For Ni4Si3Ge (P2_1), the biaxial strain in the (001) plane is varied until the volume per atom comes within 0.02 Å³ of 12.19 Å³. All runs use CHGNet 0.3.0 in the chgnet package. No setting other than -4.5, -3, -1.5 and 0 % is open for a run.

Starting at -3 % gives a value of 12.31 Å³. The last result was too high. The choice of the next setting follows from the fact that stretching a crystal usually gives it more volume. That setting is -4.5 %. It yields 12.18 Å³. The result meets the target within the tolerance. No further runs are needed. Interpolating between runs gives about -4.38 % for exactly 12.19 Å³.